The aim is to find the biaxial strain in its plane that brings the maximum zone-centre phonon frequency without LO shift of MoS2 (single layer) to 447.3 cm⁻¹, within a tolerance of 1.0 cm⁻¹. The calculations are carried out with PBE in VASP. The accessible settings are limited to 0, +1, +2 and +4 %, and the answer is therefore confined to these values.

The first run, at 0 %, gave 457.8 cm⁻¹. Because the first run was made at the extreme setting and its result was too high, the search can proceed in one direction only. The run at +1 % followed and gave 453.0 cm⁻¹. A linear estimate from the last two results places the target near +2.2 %. The run at +2 %, the closest setting available, gave 448.0 cm⁻¹. This result falls within the accepted tolerance around the target of 447.3 cm⁻¹. No further setting was tested.